### Finding the thickness of a film with (110) faces that sets the band gap of AlAs (zinc blende)

The band gap of AlAs (zinc blende) should come to 1.37 eV, give or take 0.03 eV. We vary the thickness of a film with (110) faces and compute the band gap with HSE06@PBE in GPAW. Before the calculations, the structures were relaxed with PBEsol. Calculations exist for 6, 10, 14.1 and 18.1 Å and for no other settings.

Starting at 14.1 Å yields 1.46 eV. Above target. With only one run the direction is unclear, so we test 18.1 Å, which gives 1.57 eV.

Going this way does not help. At 6 Å, on the other side, the result is 0.88 eV. The target lies between the results at 6 Å and 14.1 Å. So we try 10 Å, between them. It gives 1.38 eV. That is close enough to 1.37 eV. The search stops after four runs.